The task is to find the pressure at which the mean nearest-neighbour distance of Sr2ZrSnO6 (P4/mmm) reaches 2.1789 Å, within 0.0020 Å, using rigid-ion Morse calculations in LAMMPS 22 Jul 2025. The available settings were limited to 0, 3, 6 and 9 GPa.

At 0 GPa, the first run yields 2.2140 Å. With the value too high, the choice of the next setting follows from the fact that pressure usually brings the atoms closer together. It is 3 GPa, with a result of 2.2009 Å. The last two runs, joined by a straight line, point to about 8.0 GPa. The run is made at 9 GPa, the nearest available setting, with a result of 2.1779 Å. That result lies close enough to 2.1789 Å, so no further run is needed.